A crystal with a chosen maximum zone-centre phonon frequency without LO shift among crystals of four elements

Which of 10 crystals of four elements has a maximum zone-centre phonon frequency without LO shift of 357.6 cm⁻¹, within 20.0 cm⁻¹? Each candidate is calculated in turn. The calculations use PBEsol in Quantum ESPRESSO. Each candidate already has a calculated bulk modulus. The values are as follows.

```
candidate   structure  bulk modulus (GPa)
Ba2ZrPbO6        I4/m              140.90
MgZn3TeS3        P3m1               62.16
Al2GaP2N         Imm2              107.78
MgZnCdTe3        P3m1               42.13
YScAlN3          P3m1              202.83
YGa2InN4        P-42m              148.14
CaMgC2N4         C2/m               86.46
Cs2NaScCl6      Fm-3m               22.29
Al2GaBiAs2      I-4m2               59.18
SrZnSbF        P4/nmm               51.61
```

Earlier results for crystals of four elements show a trend. Those with a higher bulk modulus mostly have a higher maximum zone-centre phonon frequency without LO shift. This guides the choice. The rule applies only to crystals of four elements.

The first candidate is MgZnCdTe3. Its maximum zone-centre phonon frequency without LO shift comes out at 267.9 cm⁻¹. The result is too low. Next comes Al2GaBiAs2, with a higher bulk modulus of 59.18 GPa. Its value is 353.3 cm⁻¹. This crystal is the one sought. The search ends.